The question addressed is at which strain along [001] under uniaxial stress the volume per atom of RbNbO3 (Amm2) reaches 13.416 Å³, within 0.030 Å³. This is answered by PBEsol calculations in VASP. Only the settings -2.4, -1.2, 0, +1.2 and +2.4 % are available for the runs.

A first run was made at -1.2 %, giving 13.310 Å³. Because stretching a crystal usually gives it more volume, a value that is too low indicates on which side the next setting should lie. The run is therefore made with +1.2 %. It gives 13.569 Å³. Drawing a straight line through the last two results gives about -0.2 % for the target. At 0 %, the nearest setting available, 13.436 Å³ was found. The result lies within the tolerance of the target, and no further runs are made. In total, three runs were required.